To find a crystal with a density of 18.9 g/cm³ within 0.4 g/cm³ among 11 crystals of space group I4/mmm, candidates are calculated one after another with EAM in LAMMPS. The mean atomic mass of each candidate is already known and listed below.

| candidate | mean atomic mass (u) |
|---|---|
| CoPd8 | 101 |
| Fe2PdPt | 103 |
| AlPd7 | 96 |
| ZrPt8 | 184 |
| Ni3Cu4 | 61 |
| Fe4Ni3Pt | 74 |
| Co3Cu | 60 |
| FeNi2Pd | 70 |
| Pd | 106 |
| AgPt3 | 173 |
| Ni2PdPt | 105 |

Earlier results for crystals of space group I4/mmm show that those with a higher mean atomic mass mostly have a higher density, and this guides the choice of candidates. The search opens with Co3Cu, at 8.8 g/cm³. A value that is too low calls for a higher mean atomic mass, so AgPt3, whose mean atomic mass is 173 u, is calculated next, giving 19.1 g/cm³. This is the crystal sought, and the search ends.